For BeTe (zinc blende), we vary the uniaxial strain along z until the band gap matches 2.21 eV within 0.02 eV. All runs use r2SCAN in the unnamed code. The available settings are limited to -3, -2.5, -2, -1.5, -1, -0.5 and 0 %.

At 0 %, the first calculation yields 2.37 eV. The result at the extreme setting exceeds the target, which leaves settings on a single side. Of these, -1 % is the next to run, and it returns 2.27 eV. A linear estimate from the last two runs places the target near -1.60 %. We run the closest available setting, -1.5 %, and obtain 2.21 eV. The result meets the target of 2.21 eV within the tolerance, so the search stops after three runs.